To find which of 8 crystals that contain gallium reaches a formation energy of -0.363 eV/atom within 0.008 eV/atom, the candidates are calculated one by one with PBE in VASP 6.6.1.

For each candidate, the volume per atom is already known from earlier calculations and is given in the following table.

| candidate | structure | volume per atom (Å³) |
|---|---|---|
| Ga3As2P | I-4m2 | 22.73 |
| Ga2NiRh4Sb | Pbam | 14.75 |
| AlGa3As2P2 | Cm | 22.23 |
| GaAlP2 | Ima2 | 20.86 |
| GaInS3 | R3c | 20.78 |
| SrGa2Sn2 | Imm2 | 27.45 |
| GaInTeS | Pm | 31.11 |
| AlGa4Sb2As2P | Cm | 25.41 |

Earlier results for crystals that contain gallium show that those with a larger volume per atom mostly have a higher formation energy. This guides the choice among the candidates. The first candidate is SrGa2Sn2, with a formation energy of -0.281 eV/atom. Since the value is too high, a crystal with a smaller volume per atom is chosen next. This is Ga3As2P, with 22.73 Å³, and it gives -0.363 eV/atom. Here the tolerance is met, and this crystal is the one that was looked for.